### Candidates among crystals that contain lithium for a chosen formation energy

Among 15 crystals that contain lithium, one with a formation energy of -0.558 eV/atom (tolerance 0.100 eV/atom) is sought. The formation energy is calculated candidate by candidate using PBE in VASP. Earlier calculations give the following mean nearest-neighbour distance for the candidates:

| candidate | structure | mean nearest-neighbour distance (Å) |
|---|---|---|
| NaLiTa2O6 | R3 | 2.001 |
| Li2AlAuN2 | Pmn2_1 | 2.038 |
| Li3PSeS3 | Ama2 | 2.234 |
| LiMg6GaO8 | P4/mmm | 2.042 |
| LiY6Ag | P-6m2 | 3.361 |
| Li2Pd4BiAsO8 | P4mm | 1.997 |
| Li4AsH | I4_1/a | 1.984 |
| LiSn2BiO6 | P4/mmm | 2.189 |
| LiAlSi2O6 | C2/c | 1.695 |
| Li2Mg3As2Te | P4/mmm | 2.796 |
| K2LiOs2O6 | R-3 | 2.164 |
| KLiTa2O6 | Amm2 | 2.020 |
| CsLiTeO4 | I-4 | 2.047 |
| LiPtRhBi | F-43m | 2.807 |
| CaLi2GeO4 | I-42m | 1.920 |

Among crystals that contain lithium, a larger mean nearest-neighbour distance has mostly gone with a higher formation energy in earlier results. The search uses this to pick the next candidate.

1. K2LiOs2O6 is tried first and gives -1.246 eV/atom.
2. The value is below the target. The next candidate has a larger mean nearest-neighbour distance: Li3PSeS3, at 2.234 Å, which gives -0.893 eV/atom.
3. This is too low, so a crystal with a larger mean nearest-neighbour distance is tried next: Li2Mg3As2Te, whose mean nearest-neighbour distance is 2.796 Å. It gives -0.561 eV/atom.

This is the crystal being sought, so the search ends here.